# Searching crystals that contain indium for a target elastic constant C13

Among 13 crystals that contain indium, one with an elastic constant C13 of 119.23 GPa is sought. The tolerance is 4.00 GPa. Candidates are calculated one after the other with SevenNet-0 in SevenNet.

Each candidate already has a calculated formation energy. The values are as follows.

| candidate | structure | formation energy (eV/atom) |
|---|---|---|
| Al2In2BiAs3 | R3m | -0.2308 |
| AlInCdO4 | R3m | -1.9056 |
| KIn2AgSe2 | P-3m1 | -0.5696 |
| AlGa2InSb4 | R3m | -0.1373 |
| YNbInC | P6_3mc | -0.4592 |
| ZrInCN | P4/mmm | -0.2454 |
| AlInCu2O4 | P-3m1 | -1.5416 |
| GaInSe3 | R3c | -0.4137 |
| In7Sb2P5 | R3m | -0.1548 |
| ScAl2InO6 | P-3m1 | -2.8052 |
| AlInO3 | R-3c | -2.2148 |
| ScGa2InN4 | P-42m | -0.6068 |
| Mg6InSn | P4/mmm | -0.0942 |

Earlier results for crystals that contain indium show a trend. Those with a higher formation energy mostly have a lower elastic constant C13. This guides the choice. The rule applies only to crystals that contain indium.

The opening candidate is Mg6InSn, with a result of 31.44 GPa. The value falls short. A lower formation energy should help. AlInCdO4 has -1.9056 eV/atom and gives 119.74 GPa. This is the crystal sought. The search is complete.